# Selecting from crystals that contain aluminium a crystal of given elastic constant C13

Calculations with UPET 0.3.1, using PET-OMAD-S, are performed candidate by candidate in order to find which of 14 crystals that contain aluminium has an elastic constant C13 of 88.9 GPa, within 3.0 GPa. For each candidate the formation energy has been computed before, and the results are set out here.

| candidate | structure | formation energy (eV/atom) |
|---|---|---|
| ZrHf3Al2C2 | P3m1 | -0.726 |
| ZnAl4Pd | I422 | -0.289 |
| Al5Sb4As | P4/mmm | 0.153 |
| Ti4AlInC2 | P-6m2 | -0.758 |
| AlGa3P2N2 | P3m1 | -0.332 |
| Al4SbAs2P | P-42m | -0.354 |
| Al2CdPt | P-3m1 | -0.405 |
| Nb3AlPtMo3 | R3 | -0.288 |
| SrAl2InSb | P3m1 | -0.204 |
| Al3InSb4 | R3m | -0.097 |
| Al2GaIn3As6 | P3m1 | -0.269 |
| AlBPN | P3m1 | -0.804 |
| Al3Sb2P | I-4m2 | -0.217 |
| LiAlPBr | R3m | -0.231 |

Which candidate to try is decided with reference to crystals that contain aluminium, for which earlier work shows that a higher formation energy is mostly accompanied by a lower elastic constant C13.

We begin with Nb3AlPtMo3, which gives 150.4 GPa. To lower the result, a candidate with a higher formation energy is needed, and Al3InSb4 (-0.097 eV/atom) is calculated next, giving 25.6 GPa. A straight line through the last two results puts the target at a formation energy of about -0.194 eV/atom. Of the remaining candidates, SrAl2InSb comes nearest (-0.204 eV/atom), and it gives 31.7 GPa. Being too low, the result points towards a lower formation energy. The choice falls on Al2GaIn3As6 (-0.269 eV/atom), which gives 33.2 GPa. No crystal meeting the target of 88.9 GPa was found. On the basis of the results and of the rule by which candidates were chosen, its formation energy ought to lie between -0.288 eV/atom and -0.269 eV/atom. None of the untried candidates falls there, and the closest result, that of Al2GaIn3As6, was 33.2 GPa.